# Crystals of two elements with a chosen Young's modulus

We search 12 crystals of two elements for a Young's modulus of 105.96 GPa, within 10.00 GPa. The calculations use vdW-DF in SIESTA 5.4.2. One candidate is done at a time. Below is the mean nearest-neighbour distance for each candidate, taken from earlier calculations.

```
candidate	structure	mean nearest-neighbour distance (Å)
ZnO	rock salt	2.19
ZnO	P4_2/mnm	1.99
OsS2	Pa-3	2.37
ZnO	zinc blende	2.03
ZnCu	CsCl type	2.62
LiMg	P4/mmm	3.00
TaCo3	Cu3Au type	2.60
LiAg	CsCl type	2.79
Si3N4	I-43d	1.77
Mg2Si	antifluorite	2.78
LiMg	CsCl type	2.99
Co3Mo	Cu3Au type	2.56
```

In crystals of two elements, the Young's modulus is mostly lower where the mean nearest-neighbour distance is larger. Earlier results show this, and we use it to choose.

1. The first candidate is ZnO (rock salt). Its Young's modulus comes out at 202.96 GPa.
2. Since the result is too high, the next candidate has a larger mean nearest-neighbour distance. This is Co3Mo, with 2.56 Å. Its result: 328.80 GPa.
3. The result for Co3Mo moved away from the target. This goes against the rule of thumb. So the mean nearest-neighbour distance is not all that counts. The search goes on. Since the result is too high, the next candidate has a larger mean nearest-neighbour distance. This is LiMg (P4/mmm), with 3.00 Å. Its result: 40.32 GPa.
4. A straight line through the last two results puts the target at a mean nearest-neighbour distance of about 2.90 Å. Of the candidates left, LiMg (CsCl type) comes nearest, at 2.99 Å. It gives 44.03 GPa.
5. Since the result is too low, the next candidate has a smaller mean nearest-neighbour distance. This is Mg2Si, with 2.78 Å. Its result: 105.97 GPa.

This crystal matches the target 105.96 GPa. The search stops after five runs.